# Search over biaxial strain in the (0001) plane for a target maximum zone-centre phonon frequency without LO shift in Si3Ge6SnPb2 (P31m)

We run the unnamed code with PBEsol at several values of the biaxial strain in the (0001) plane until the maximum zone-centre phonon frequency without LO shift of Si3Ge6SnPb2 (P31m) lies within 1.00 cm⁻¹ of 346.20 cm⁻¹. We restrict the calculations to the settings -2.4, -1.6, -0.8 and 0 %, since the setup admits no others.

We start at 0 % and obtain 338.47 cm⁻¹. With the first setting at the edge of the range and its value too low, the search has only one direction to go. It proceeds to -0.8 %, which gives 346.27 cm⁻¹. The result meets the target of 346.20 cm⁻¹ within the tolerance, so the search stops here.